Finding the biaxial strain in the (0001) plane that gives Ba3Nb2ZnO9 (P-3m1) a set band gap

Goal: a band gap of 4.598 eV ± 0.010 eV for Ba3Nb2ZnO9 (P-3m1), by varying the biaxial strain in the (0001) plane. Calculations: B3LYP, the unnamed code. Structures: relaxed with PBE before these calculations. Runs can be made at -2.4, -1.2, 0, +1.2 and +2.4 % only.

Start at 0 %, which gives 4.668 eV. Too high, so a probe at +1.2 % follows and gives 4.593 eV. This lies within the tolerance. Done after two runs. Exactly 4.598 eV would need about +1.12 %, by interpolation between runs.